Which of 11 crystals that contain nitrogen has a density of 5.845 g/cm³, to within 0.100 g/cm³? We calculate the density with PET-OMat-S+D3(BJ) in UPET, one candidate at a time. For every candidate the mean atomic mass is known beforehand, and we list it below.

| candidate | mean atomic mass (u) |
|---|---|
| Al2Ga9InN12 (P31m) | 40.2 |
| Y3Sc2InN6 (P3m1) | 46.3 |
| Y2GaInN4 (R3m) | 52.3 |
| ScAlN2 (Cmmm) | 25.0 |
| Sc3InN4 (Cmmm) | 38.2 |
| HfSi2Ge3N8 (Pm) | 40.3 |
| YSc5GaN7 (Cm) | 34.4 |
| AuSi2N3 (Cmc2_1) | 49.2 |
| Hf3Si6Ge3N16 (P1) | 40.9 |
| Nb3Al3N8 (Pm) | 33.7 |
| YSc2GaN4 (Cm) | 38.1 |

Earlier results for crystals that contain nitrogen show that those with a higher mean atomic mass mostly have a higher density. We use this to guide the choice.

The search opens with Y2GaInN4. Its density is 6.810 g/cm³. Since we are above the target, we choose a crystal with a lower mean atomic mass. Y3Sc2InN6, at 46.3 u, gives 5.904 g/cm³. This is the crystal we were looking for, and the search ends here after two runs.